Goal: a formation energy of −0.4262 eV/atom, within 0.1000 eV/atom, among 16 crystals that contain titanium. Candidates are calculated singly with PBEsol in GPAW.

The mean nearest-neighbour distance of every candidate is already known from earlier calculations. The table lists these values.

```
candidate      structure  mean nearest-neighbour distance (Å)
Na2TiMoO6             R3                               1.9378
TiZn                R-3m                               2.7338
TiTaSi4             F222                               2.5361
TiTaNbC3            I4mm                               2.1644
TiCo           CsCl type                               2.5495
Ti3MoSi4              Pm                               2.4590
TiZnCu2S4          I-42m                               2.2804
TiTaAlC            P-3m1                               2.3120
Ba4ZrTi2SnO12       Pmm2                               2.1248
Ti3PtSi4              Pm                               2.4651
KLaTi2O6            Pmm2                               2.0899
TiMo           CsCl type                               2.7094
Ti2TaCu3            P3m1                               2.6536
Hf3TiNb2N6         P-3m1                               2.2031
Ti3Ir3SiGe2           P3                               2.4893
TiRuCN               R3m                               2.0137
```

For crystals that contain titanium, earlier results link mean nearest-neighbour distance and formation energy: where the mean nearest-neighbour distance is larger, the formation energy is mostly higher. This trend guides the choice. The calculation for TiZnCu2S4, the first candidate, gives −0.7709 eV/atom. The value falls short of the target. A crystal with a larger mean nearest-neighbour distance is next, Ti3MoSi4 with 2.4590 Å, and it gives −0.7083 eV/atom. This is too low, so the next candidate has a larger mean nearest-neighbour distance: TiCo, at 2.5495 Å. It gives −0.4114 eV/atom. That meets the tolerance. The search ends here after three runs.